## Setting the density of NbVC (P3m1) by adjusting the share of Nb replaced by W

Using PBEsol as run in SIESTA, calculations are performed for NbVC (P3m1) at several values of the share of Nb replaced by W until its density lies within 0.2 g/cm³ of 11.7 g/cm³. The calculations are possible at the settings 0, 33.3, 66.7 and 100 % and at no others.

As a starting point, a run at 0 % yields 7.0 g/cm³. The search began at one of the two extreme settings, and the value obtained there was too low. This leaves only the settings on a single side as options, and 66.7 % was run next. It gave 10.2 g/cm³. A straight line through the last two results reaches the target at about 98 %. The nearest available setting is 100 %, which gives 11.8 g/cm³. With this result the target of 11.7 g/cm³ is met within the tolerance, and the search ends.